For CdGeP2 (I-42d) I look for the biaxial strain in the (110) plane at which the mean nearest-neighbour distance comes to 2.400 Å, within 0.001 Å, using PET-OMAD-S calculations in UPET 0.3.1. The runs I have available cover 0, +0.8, +1.6 and +2.4 % and nothing in between.

At 0 % I obtain 2.386 Å. I have a value that is too low. Because stretching a crystal usually moves its atoms apart, the next setting to try is +1.6 %, and it yields 2.395 Å. The linear estimate from the last two runs is about +2.49 %. The nearest setting I can use is +2.4 %, and there I obtain 2.400 Å. This is near enough to 2.400 Å, and the search is finished.